We search 12 crystals of four elements for a band gap of 2.841 eV, allowing 0.100 eV either way. One candidate at a time, the band gap is calculated with r2SCAN+rVV10 in the unnamed code. For each candidate, the mean nearest-neighbour distance is already known from earlier calculations. The values are collected in the following table.

| candidate | mean nearest-neighbour distance (Å) |
|---|---|
| Sb4Te2SeS3 (Pm) | 2.67 |
| Ga2In3As3P2 (R3m) | 2.49 |
| HfSnPb2O6 (P4/mmm) | 2.20 |
| Li2MgNb2O7 (I4/mmm) | 2.01 |
| Mn2Fe2Ni5Pt (P4mm) | 2.49 |
| TiAlCuIr (F-43m) | 2.62 |
| AlCu2BS4 (I-4) | 2.07 |
| SiSnPb2P4 (I-4) | 2.45 |
| H5C5SN3 (P-1) | 1.18 |
| Ba2TiSnO6 (Fm-3m) | 2.16 |
| CuPdSi2Ge2 (R3m) | 2.47 |
| NaMnPO4 (Pnma) | 1.73 |

Earlier results show that, for crystals of four elements, the band gap is mostly smaller where the mean nearest-neighbour distance is larger. This is the rule we use to pick candidates.

The first candidate is TiAlCuIr, and its band gap comes out at 0.000 eV.

We are too low, which points to a crystal with a smaller mean nearest-neighbour distance. With 1.73 Å, NaMnPO4 fits, and it gives 2.864 eV.

So this crystal is the one we were searching for, and we can stop here.